Which share of Ti replaced by Hf brings the density of TiS (WC type) to 5.13 g/cm³? We accept results within 0.20 g/cm³. Each run is done with VASP 6.6.1 at the PBEsol level. Only the settings 0, 12.5, 50, 75 and 100 % are available for runs.

Run 1 is at 12.5 % and gives 5.46 g/cm³. The result lies above the target. A second run at 75 % should show the direction. It gives 9.18 g/cm³. That step moved away from the target. Going the other way, we try 0 %. This gives 4.63 g/cm³. None of the available settings hits the target of 5.13 g/cm³. It sits between the results for the adjacent settings 0 % and 12.5 %. Both are outside the tolerance. Of the two, 12.5 % is closer, with 5.46 g/cm³. Linear interpolation reaches the target at about 8 %.